The pressure at which GaIn3Cu4O8 (P2/m) has the wanted minimum direct gap

Goal: find the pressure at which GaIn3Cu4O8 (P2/m) has a minimum direct gap of 0.368 eV (±0.010 eV). All runs used PBE in CP2K. The structures were relaxed with PBEsol beforehand. Runs are only available at 0, 3, 6 and 12 GPa.

At 0 GPa the result is 0.304 eV. The value from the first run, at the edge of the available settings, is too low. That leaves one direction only, and 6 GPa gives 0.433 eV. A linear estimate from the last two runs points to about 3.0 GPa, so I ran the nearest setting, 3 GPa: 0.373 eV. That is within the tolerance, so the search stops here.